The goal is to find which of 11 crystals of space group I-4m2 has a formation energy of -0.5639 eV/atom, within 0.0400 eV/atom. The formation energy is calculated with MACE-MPA-0 in MACE 0.3.16, one candidate at a time.

The table below lists the mean nearest-neighbour distance of each candidate. These values come from earlier calculations.

| candidate | mean nearest-neighbour distance (Å) |
|---|---|
| Ga3AsP2 | 2.407 |
| Sc3Ta2N3O4 | 2.033 |
| In3AsP2 | 2.605 |
| Si2Ge3Pb | 2.481 |
| Mg3Se2S | 2.544 |
| NbAl2Co | 2.704 |
| GeBiSbSe4 | 2.852 |
| YAl2InN4 | 2.043 |
| CdHg4S5 | 2.592 |
| Al3AsP2 | 2.397 |
| LaGa2FePt | 2.664 |

We use a trend to guide the search. For crystals of space group I-4m2, earlier results link a larger mean nearest-neighbour distance to a higher formation energy in most cases. I started with Si2Ge3Pb. The calculation gives 0.1557 eV/atom. This is too high. The next choice is YAl2InN4, which has a smaller mean nearest-neighbour distance of 2.043 Å. Its result is -0.7997 eV/atom. The value lies below the target. A crystal with a larger mean nearest-neighbour distance is therefore next. This is Al3AsP2, at 2.397 Å. The result is -0.5836 eV/atom. The target of -0.5639 eV/atom is met within the tolerance. The search over crystals took three runs.